Using PBEsol in the unnamed code, we calculate the maximum zone-centre phonon frequency without LO shift of candidates from a set of 10 crystals that contain thallium, one at a time, until one lies within 9 cm⁻¹ of 356 cm⁻¹.

For each candidate, the bulk modulus is known from previous calculations:

\begin{tabular}{lrr}
\hline
candidate & structure & bulk modulus (GPa) \\
\hline
Y2TlCuS4 & Cmcm & 62 \\
AlTlAsP & Pmm2 & 63 \\
ZnTlAsSe & R3m & 52 \\
LiIn2TlC2 & P-6m2 & 41 \\
Tl3SbSe3 & R3m & 23 \\
ScTlS2 & P6\_3/mmc & 57 \\
TlCd2AgSe4 & I-42m & 51 \\
Tl2HgSiTe4 & I-42m & 27 \\
Tl3BiSe3 & R3m & 23 \\
Tl2CuAgTe4 & I-4 & 43 \\
\hline
\end{tabular}

For crystals that contain thallium, earlier results suggest that the bulk modulus and the maximum zone-centre phonon frequency without LO shift rise together: a higher bulk modulus mostly means a higher maximum zone-centre phonon frequency without LO shift. The choice of candidate follows this rule. For ZnTlAsSe, the first crystal we try, the result is 219 cm⁻¹. To bring the result up, we choose ScTlS2, whose bulk modulus of 57 GPa is higher. Its result is 360 cm⁻¹. ScTlS2 meets the target with 360 cm⁻¹, after two runs.